Using PBEsol in SIESTA 5.4.2, we calculate the effective hole mass of 11 crystals of space group C2/m in sequence until one reaches 0.594 mₑ within 0.040 mₑ.

Below, each candidate is given with its minimum direct gap from prior calculations.

| candidate | minimum direct gap (eV) |
|---|---|
| Mg4ZnO5 | 3.8 |
| Mg4ZnS5 | 2.1 |
| Al3BN4 | 3.2 |
| Sc3GaN4 | 1.2 |
| La2ScAlO6 | 4.0 |
| Mg4ZnSe5 | 1.4 |
| NbAlO4 | 3.7 |
| CsRbLi4Cl6 | 5.3 |
| Sc5InN6 | 0.9 |
| Sc3InN4 | 1.4 |
| MgSn2Pb3Te6 | 0.6 |

For crystals of space group C2/m, a larger effective hole mass has mostly been found together with a larger minimum direct gap, and the selection relies on this.

1. The first candidate is Sc5InN6, with an effective hole mass of 0.496 mₑ.
2. Too low: the next candidate needs a larger minimum direct gap. Sc3GaN4, at 1.2 eV, yields 0.460 mₑ.
3. The rule of thumb fails for Sc3GaN4, whose result moved away from the target. The minimum direct gap alone does not decide the outcome. To raise the result, the search moves to a larger minimum direct gap with Mg4ZnSe5 (1.4 eV), which gives 0.535 mₑ.
4. The result falls short of the target. We turn to Mg4ZnS5, whose minimum direct gap is larger at 2.1 eV, and obtain 0.631 mₑ.

No further candidates need to be examined, since this crystal meets the tolerance.